The question here is at which biaxial strain in the (001) plane the minimum direct gap of MgGeTe3 (Pm) reaches 0.272 eV, to within 0.006 eV. We answer it with rev-vdW-DF2 calculations in VASP 6.6.1. We can run calculations at -1.2, 0, +1.2 and +2.4 % and at no other settings.

Starting at 0 %, the result is 0.327 eV. Too high, then, and with one run there is no telling which direction helps. A run at -1.2 % follows and yields 0.268 eV.

The result lies within the tolerance, which ends the search after two runs. If we interpolate between the runs, exactly 0.272 eV corresponds to about -1.12 %.